Target: a density of states near the Fermi level of 1.21 states/eV per atom, within 0.04 states/eV per atom. Candidates: 11 films that contain tungsten. Method: PBEsol in GPAW, one crystal per run.

Previous calculations provide the mean nearest-neighbour distance for every candidate:

| candidate | crystal structure | film | mean nearest-neighbour distance (Å) |
|---|---|---|---|
| WMoSi4(010) | Cmmm | 15.6 Å | 2.561 |
| Nb2WMo3(010) | Cmm2 | 9.0 Å | 2.688 |
| WMo(110) | CsCl type | 8.9 Å | 2.654 |
| Nb2WMo2(001) | C2/m | 8.2 Å | 2.615 |
| Nb2W5(001) | C2/m | 15.7 Å | 2.683 |
| PdW2Si2Ge(001) | – | 12 Å, Pd at the surface | 2.583 |
| TaW(100) | Cmmm | 9.6 Å | 2.695 |
| HfW(110) | CsCl type | 11.6 Å | 2.767 |
| NbWSi3Ge(010) | Amm2 | 4.6 Å | 2.531 |
| W2MoSi5As(100) | – | 12 Å, As at the surface | 2.519 |
| NbW(100) | Cmmm | 4.8 Å | 2.653 |

For films that contain tungsten, previous results indicate that the density of states near the Fermi level mostly rises with the mean nearest-neighbour distance: a larger mean nearest-neighbour distance tends to mean a higher density of states near the Fermi level. The choice of candidate follows this trend.

First up is PdW2Si2Ge(001), with a calculated density of states near the Fermi level of 0.69 states/eV per atom.

Too low. We move to a crystal with a larger mean nearest-neighbour distance, namely TaW(100) (2.695 Å), which gives 1.24 states/eV per atom.

This crystal falls within the tolerance of the target, so the search ends with it.